## A search of crystals of two elements for a specified mean nearest-neighbour distance

We search among 12 crystals of two elements for a crystal with a mean nearest-neighbour distance of 2.60 Å, within 0.03 Å. We calculate the mean nearest-neighbour distance for one candidate at a time with PET-OMAD-S in UPET 0.3.1.

All candidates come with a known mean atomic mass, given in the following table.

```json
[
  {"candidate": "MgAg3", "structure": "Cu3Au type", "mean atomic mass (u)": 87.0},
  {"candidate": "Si3C", "structure": "R-3m", "mean atomic mass (u)": 24.1},
  {"candidate": "Si2Sn", "structure": "I-4m2", "mean atomic mass (u)": 58.3},
  {"candidate": "HgSb3", "structure": "Cu3Au type", "mean atomic mass (u)": 141.5},
  {"candidate": "GaSn", "structure": "NiAs type", "mean atomic mass (u)": 94.2},
  {"candidate": "SrRh2", "structure": "cubic Laves", "mean atomic mass (u)": 97.8},
  {"candidate": "MgC2", "structure": "I4/mmm", "mean atomic mass (u)": 16.1},
  {"candidate": "CaSe", "structure": "rock salt", "mean atomic mass (u)": 59.5},
  {"candidate": "Si7Ge3", "structure": "Imm2", "mean atomic mass (u)": 41.4},
  {"candidate": "Al5W", "structure": "P6_322", "mean atomic mass (u)": 53.1},
  {"candidate": "ZnCl2", "structure": "Pnnm", "mean atomic mass (u)": 45.4},
  {"candidate": "ZrNb2", "structure": "Fmmm", "mean atomic mass (u)": 92.3}
]
```

We select candidates using earlier results for crystals of two elements, in which a higher mean atomic mass mostly accompanies a larger mean nearest-neighbour distance.

We start with ZnCl2 and obtain a mean nearest-neighbour distance of 2.39 Å.

A higher mean atomic mass should raise the result, so we calculate CaSe, with 59.5 u, and find 2.93 Å.

A linear estimate from the last two results places the target near a mean atomic mass of 50.9 u. The nearest remaining candidate, Al5W with 53.1 u, yields 2.74 Å.

The results to date and the search rule narrow the mean atomic mass of the wanted crystal to the range from 45.4 u to 53.1 u. No candidate that we have not yet tried falls within it, so the search stops after three runs. The closest value comes from Al5W, at 2.74 Å.